Among 10 single layers that contain iodine, we look for one with an ionisation energy of 5.4 eV ± 0.1 eV. Candidates are calculated one by one with PBEsol in SIESTA 5.4.2. Earlier calculations give the band gap of each candidate:

| candidate | band gap (eV) |
|---|---|
| LaTe2I2 | 0.94 |
| SnPbI4 | 2.19 |
| BiI3 | 2.57 |
| LiAlI4 | 1.53 |
| MgI2 | 3.62 |
| SbAsI6 | 2.06 |
| SnPbI2Br2 | 2.07 |
| HfTe2I2 | 1.01 |
| Mg4I3Br5 | 4.01 |
| NiI2 | 0.22 |

For single layers that contain iodine, a larger band gap has mostly gone with a higher ionisation energy in earlier results, and the choice follows this.

1. Starting with LiAlI4, the calculation gives 5.8 eV.
2. To lower the result, the next crystal has a smaller band gap: LaTe2I2, 0.94 eV, giving 5.6 eV.
3. The last two results give a linear estimate of about 0.35 eV for the band gap. Among the rest, NiI2 (0.22 eV) is nearest. It gives 5.1 eV.

All three runs are done, and none gives the wanted crystal. By the search rule and the results, its band gap should be between 0.22 eV and 0.94 eV, but no untried candidate falls there. The closest result was 5.6 eV, for LaTe2I2.